Task: find the pressure at which the lattice parameter a of FeNi (P4/mmm) reaches 2.4752 Å, within 0.0020 Å. Calculations with r2SCAN in VASP 6.6.1 answer this. Calculations can be set up at 0, 2, 4 and 8 GPa and at no other settings.

Run 1 is at 0 GPa: 2.5082 Å. The value is too high. Since pressure usually shortens the lattice parameters, the next run uses 2 GPa, which gives 2.4987 Å.

A straight line through the last two runs reaches the target near 6.9 GPa. The nearest available setting, 8 GPa, gives 2.4748 Å. With this result inside the tolerance, the search ends. It took three runs.

For reference, the runs described above are tabulated below in chronological order.

\begin{tabular}{lr}
\hline
pressure (GPa) & a (Å) \\
\hline
0 & 2.5082 \\
2 & 2.4987 \\
8 & 2.4748 \\
\hline
\end{tabular}